At which biaxial strain in the (001) plane does the maximum zone-centre phonon frequency without LO shift of MgCu2 (cubic Laves) reach 304.57 cm⁻¹, within 1.00 cm⁻¹? We answer this with r2SCAN calculations in the unnamed code. Runs are only possible at the settings -2, -1, 0, +1 and +2 %.

At −2 %, the calculation gives 320.52 cm⁻¹. 0 % is tried next and gives 307.51 cm⁻¹. It was the only direction left, because the first run used an extreme setting and its value was too high. Still short of the target, so we continue in the same direction to +1 % and get 301.44 cm⁻¹. The closest result is 307.51 cm⁻¹ for 0 %, which is still outside the tolerance. Its neighbour setting gives a result on the other side of 304.57 cm⁻¹, so the target lies between 0 % and +1 %. A straight line through both results crosses the target at about +0.5 %.